Which biaxial strain in the (0001) plane gives ZrHfS4 (P-3m1) a volume per atom of 20.80 Å³? A deviation of up to 0.08 Å³ is accepted. The volume per atom is calculated with PBE+D3(BJ) in VASP 6.6.1. Only -2.4, -1.2, 0, +1.2 and +2.4 % are open to calculation.

The first run, at +2.4 %, gives 22.48 Å³.
So far the result is too high. We know that stretching a crystal usually gives it more volume. That points to +1.2 %, which gives 22.07 Å³.
A straight line through the last two runs reaches the target near -2.5 %. The nearest available setting is -2.4 %, which gives 20.80 Å³.
This is within the tolerance. The search ends.